### Finding a crystal with a chosen maximum zone-centre phonon frequency without LO shift among crystals that contain phosphorus

The question here is which of 10 crystals that contain phosphorus has a maximum zone-centre phonon frequency without LO shift of 302 cm⁻¹, within 20 cm⁻¹. The maximum zone-centre phonon frequency without LO shift is calculated one candidate at a time with PET-OMAD-S+D3(BJ) in UPET 0.3.1.

The following table lists the mean nearest-neighbour distance of each candidate, taken from earlier calculations.

| candidate | structure | mean nearest-neighbour distance (Å) |
|---|---|---|
| In4SbAs2P | P-42m | 2.5946 |
| AlIn4Sb3P2 | R3m | 2.6179 |
| Al6GaAs6P | Imm2 | 2.4171 |
| GaP | zinc blende | 2.3328 |
| In4GeP2Te | I-42m | 2.5893 |
| Al5As2P3 | Imm2 | 2.3637 |
| B5SbAs2P2 | I-4m2 | 2.0244 |
| Ga5SbAs2P2 | Cm | 2.3767 |
| Al4AsP3 | Amm2 | 2.3584 |
| GaB3P2N2 | Pmm2 | 1.6049 |

In earlier results for crystals that contain phosphorus, crystals with a larger mean nearest-neighbour distance were mostly found to have a lower maximum zone-centre phonon frequency without LO shift. This is taken into account when selecting the next candidate.

1. The search begins with GaP. Its calculated maximum zone-centre phonon frequency without LO shift is 361 cm⁻¹.
2. That is above the target, so we choose Ga5SbAs2P2, whose mean nearest-neighbour distance of 2.3767 Å is larger. It gives 363 cm⁻¹.
3. Contrary to the rule of thumb, Ga5SbAs2P2 lies further from the target than before. So the mean nearest-neighbour distance does not decide alone, and we go on. To bring the value down, we go to a larger mean nearest-neighbour distance. The candidate Al6GaAs6P, at 2.4171 Å, gives 441 cm⁻¹.
4. This does not follow the rule of thumb: Al6GaAs6P takes the result away from the target. Other factors besides the mean nearest-neighbour distance play a part, and the search goes on. Since the value is too high, the next candidate is In4GeP2Te, with a larger mean nearest-neighbour distance of 2.5893 Å. Its result is 310 cm⁻¹.

This is the crystal that was looked for, so the search ends here.